Among 13 crystals that contain cadmium, we look for a transverse speed of sound of 1.89 km/s, within 0.03 km/s. One candidate at a time, PET-MAD-S 1.6 calculations in UPET 0.3.1 give the transverse speed of sound.

The table below lists the volume per atom of each candidate from earlier calculations.

```
candidate    structure  volume per atom (Å³)
CdSnPb2S4       P4/mmm                 24.77
Zn2CdHgS4         P3m1                 22.54
LiAlCd2Se4       I-42m                 25.91
CdSnPbTe3         P3m1                 31.81
ZnCd3Te2Se2       Fmm2                 30.23
Ga3InCd2S8          C2                 23.85
CdHg3Te3S         Pmm2                 32.87
Cd2SeS            R-3m                 21.52
Mg10TlCd            C2                 22.41
Sr2CdSe2F2       P-4m2                 22.39
CdHgSeS           Pmm2                 27.50
Cd3Te2Se          Imm2                 33.02
CdSnSeS         P4/mmm                 23.73
```

Earlier results for crystals that contain cadmium suggest a rule of thumb. If the volume per atom is larger, the transverse speed of sound is mostly lower, and this steers the search.

For Cd2SeS, the first candidate, we get 2.25 km/s. Since the value is too high, we try LiAlCd2Se4, which has a larger volume per atom (25.91 Å³). It gives 1.99 km/s. From the last two points, a straight line gave about 27.60 Å³ for the volume per atom at the target. CdHgSeS, with 27.50 Å³, was nearest among those left and gave 1.47 km/s. The search ends here without a match. The results so far and the search rule place the wanted crystal at a volume per atom between 25.91 Å³ and 27.50 Å³, but none of the untried candidates falls in that range. The closest result is that of LiAlCd2Se4, at 1.99 km/s.